There are 10 crystals that contain lead to choose from, and the aim is a density of 13.4 g/cm³, within 0.3 g/cm³. Each candidate's density is computed separately at the PET-OMAD-S level in UPET 0.3.1. For each candidate, the mean atomic mass is available beforehand, as shown below.

| candidate | structure | mean atomic mass (u) |
|---|---|---|
| Cs2SnPbBrCl5 | P4/mmm | 84.89 |
| GePb6C5 | Pmm2 | 114.66 |
| MgPbC2N4 | C2/m | 38.94 |
| Li2AgPb | F-43m | 82.24 |
| ZrPb2 | P2_1/m | 168.54 |
| SiPb2N4 | Pm | 71.22 |
| Si9Pb | Imm2 | 46.00 |
| HfPb2 | Cmcm | 197.63 |
| RbPbI3 | cubic perovskite | 134.67 |
| SiGePbC | P3m1 | 79.98 |

Among crystals that contain lead, a higher mean atomic mass has generally gone together with a higher density in earlier results. The search makes use of this.

1. The calculation for Cs2SnPbBrCl5, the first candidate, yields 4.0 g/cm³.
2. The next candidate, HfPb2, has a higher mean atomic mass, namely 197.63 u, since the last result was too low. Its value is 13.4 g/cm³.

The result agrees with the target of 13.4 g/cm³ to within the tolerance, so this crystal is the one required.